We calculate the density of SiO2 (P4_12_12) with PET-OMat-S in UPET at several values of the biaxial strain in the (100) plane, and stop when it reaches 2.07 g/cm³ within 0.01 g/cm³. We restrict the search to -1, 0, +1 and +2 %, since the setup allows runs at these settings only.

The first result is 2.17 g/cm³, at 0 %.

The last run leaves the value too high. It is known that stretching a crystal usually lowers its density. Accordingly, the next run takes +2 %, giving 2.08 g/cm³.

The result matches 2.07 g/cm³ within the tolerance, and the search stops after two runs.